Here is how I found the biaxial strain in the (0001) plane at which CaCd2As2 (P-3m1) has a volume per atom of 24.4 Å³, to within 0.1 Å³. All runs were done with MACE-MPA-0 in MACE. The settings open to us are -1.5, 0, +1.5 and +3 %, and no other values can be run.

I started at +1.5 % and got 25.4 Å³.

Since the value was too high and stretching a crystal usually gives it more volume, the sensible next step was 0 %. It gave 24.9 Å³.

From a linear estimate based on the last two runs, the target should lie near −1.5 %, so I went to the nearest available setting, −1.5 %, and got 24.4 Å³.

Since this lies within the tolerance, the search was complete after three runs.

All of the runs described so far are listed below, from first to last.

| strain (%) | volume per atom (Å³) |
|---|---|
| 1.5 | 25.4 |
| 0 | 24.9 |
| −1.5 | 24.4 |